Target for Si2Ge3Sn3 (P3m1): a mean nearest-neighbour distance of 2.525 Å, within 0.003 Å. I change the pressure and calculate each setting with GFN1-xTB in tblite. The settings open to me are 0, 1.5, 3 and 6 GPa, and nothing else.

I started at 0 GPa and got 2.542 Å. The current value is too high, and pressure usually brings the atoms closer together. That points me to 1.5 GPa, which came out at 2.526 Å. Good enough: the result is within tolerance, and I made two runs in total.